The task is to find which of 13 films that contain boron has an electron affinity of 2.530 eV, within 0.200 eV. The electron affinity is calculated for one candidate at a time, with PBE in GPAW 26.7.0. The crystal structures had been relaxed with PBEsol before these calculations. The band gap of each candidate is known from earlier calculations. The table lists these values.

| candidate | crystal structure | film | band gap (eV) |
|---|---|---|---|
| AlB3As2P2(010) | Cm | 3.4 Å | 1.352 |
| GaBSbN(11-20) | P3m1 | 3.4 Å | 1.510 |
| LiBeBO3(010) | P-1 | 7.9 Å | 4.516 |
| BAs(110) | zinc blende | 10.1 Å | 0.379 |
| Sc2Al3B5N10(11-20) | – | 7 Å, Sc at the surface | 1.878 |
| BAsO4(100) | I-4 | 4.5 Å | 2.838 |
| Ga2BN3(10-10) | – | 8 Å, B at the surface | 2.143 |
| B3AsP2(110) | – | 10 Å, As at the surface | 0.533 |
| BN(11-20) | wurtzite | 12.7 Å | 4.017 |
| B2PN(11-20) | R3m | 8.7 Å | 0.211 |
| VBS4(100) | I-4 | 5.1 Å | 0.471 |
| BC2N(110) | P222_1 | 10.2 Å | 0.326 |
| B2SbAs(11-20) | R3m | 8.9 Å | 0.260 |

Among films that contain boron, a larger band gap mostly goes with a smaller electron affinity. The search uses this to pick candidates.

1. B2PN(11-20) is calculated first. It gives 4.409 eV.
2. Too high a value calls for a larger band gap. The next candidate is Ga2BN3(10-10), at 2.143 eV. The result is 3.843 eV.
3. The value is above the target. The next candidate should have a larger band gap. BN(11-20) has 4.017 eV, and it gives 2.669 eV.

This is within the tolerance. This crystal is the one sought.